# Finding the biaxial strain in the (001) plane that gives Y2C3N6 (C2/m) a chosen maximum zone-centre phonon frequency without LO shift

The aim of this experiment is to find the biaxial strain in the (001) plane at which Y2C3N6 (C2/m) has a maximum zone-centre phonon frequency without LO shift of 2160 cm⁻¹, with a tolerance of 2 cm⁻¹. The runs use HSE06 in the unnamed code. The possible settings for a run are limited to -4.5, -3, -1.5 and 0 %, so the answer has to be found among these values.

We begin at 0 %, which yields 2127 cm⁻¹. The starting setting was the most extreme one available, and the value it produced was too low. It follows that the answer must lie among the settings on one side only. The next step therefore takes −3 %, with the result 2150 cm⁻¹.

From the last two results a linear estimate of −4.3 % follows. The nearest available setting to this is −4.5 %, which gives 2161 cm⁻¹. The result lies close enough to the target of 2160 cm⁻¹, and the search stops after three runs.